For PtBi2 (Pa-3), we ask which share of Bi replaced by Sb gives a density of 10.630 g/cm³, with a tolerance of 0.100 g/cm³, and answer it with PBE runs in the unnamed plane-wave code. Runs can be performed at 0, 12.5, 62.5, 87.5 and 100 %, but not at any intermediate setting.

We start at 12.5 %, which gives 12.503 g/cm³. The value is above the target. A second run at 0 % is needed to find the direction, and gives 12.770 g/cm³. The last step went the wrong way, so we try 87.5 %, on the other side, which gives 10.694 g/cm³. This matches the target of 10.630 g/cm³ within the tolerance, so the search ends.